Determination of the strain along [001] under uniaxial stress at which BaTi2PbO6 (Amm2) attains a target uniaxial stress

It was to be determined at which strain along [001] under uniaxial stress the uniaxial stress of BaTi2PbO6 (Amm2) comes to 2.2 GPa within 0.2 GPa. Calculations were performed with VASP at the PBEsol level. Runs are available at -1.6, -0.8, +0.8 and +1.6 % only.

A first calculation was made at -0.8 %, yielding -1.3 GPa.

A value that is too low has been obtained up to this point. Since more stretching needs more tensile stress, the setting +0.8 % is selected next, and the result is 1.1 GPa.

Drawing a straight line through the last two points yields about +1.53 % for the target. The next run was therefore performed at +1.6 %, giving 2.2 GPa.

The target of 2.2 GPa is thus met within the tolerance, and the search is ended after three runs.